A wanted volume per atom for AlIn3Cd2O8 (R-3m) by adjusting the biaxial strain in the (0001) plane

Sought: the biaxial strain in the (0001) plane that brings the volume per atom of AlIn3Cd2O8 (R-3m) to 14.10 Å³, within 0.03 Å³. Each run uses PBE in VASP. The available settings are 0, +1.2, +2.4 and +3.6 %. No other setting can be run.

At 0 %, the first calculation gives 13.53 Å³. It is known that stretching a crystal usually gives it more volume. Because the current value is too low, the next run used +1.2 % and obtained 13.73 Å³. The last two runs, joined by a straight line, point to about +3.4 %. At +3.6 %, the nearest available setting, the result is 14.12 Å³. That result is within the tolerance, and the search stops after three runs.